### Searching among crystals of three elements for a chosen minimum direct gap

Among 17 crystals of three elements, we look for one whose minimum direct gap is 3.018 eV, to within 0.100 eV. Each candidate is calculated separately with optB88-vdW, using CP2K. Before starting, it helps to recall the mean nearest-neighbour distance of the candidates, known from earlier calculations:

| candidate | mean nearest-neighbour distance (Å) |
|---|---|
| Cd5TeSe4 (I-4m2) | 2.7148 |
| W2Te3S (P3m1) | 2.6581 |
| CsLuS2 (R-3m) | 2.8994 |
| WMoTe4 (P-3m1) | 2.7673 |
| Na3PS4 (I-43m) | 2.3721 |
| CsCaF3 (cubic perovskite) | 2.4614 |
| HfPdSn (half-Heusler) | 2.7654 |
| W2SeS3 (Cm) | 2.4429 |
| GaInS2 (P6_3mc) | 2.4692 |
| K2PdO2 (Immm) | 2.3512 |
| Li2W2O7 (P-1) | 1.8371 |
| ZrGeN2 (R-3m) | 2.3129 |
| KBrF4 (I4/mcm) | 2.0840 |
| ScGaN2 (R-3m) | 2.1908 |
| YGaN2 (R-3m) | 2.2824 |
| LaAgO2 (R-3m) | 2.1675 |
| Li4NCl (R-3m) | 2.0770 |

The choice is guided by what earlier results show for crystals of three elements. Within this group, a larger mean nearest-neighbour distance mostly comes with a smaller minimum direct gap.

We begin with Cd5TeSe4, which gives 0.260 eV. That lies below the target, so we look for a smaller mean nearest-neighbour distance. The choice is ScGaN2, whose mean nearest-neighbour distance is 2.1908 Å, and the result is 2.640 eV. A linear estimate gives a mean nearest-neighbour distance of about 2.1076 Å. Among the remaining candidates, KBrF4 comes closest at 2.0840 Å. It gives 3.025 eV. That matches the target of 3.018 eV, so this is the crystal we wanted, and the search is complete after three runs.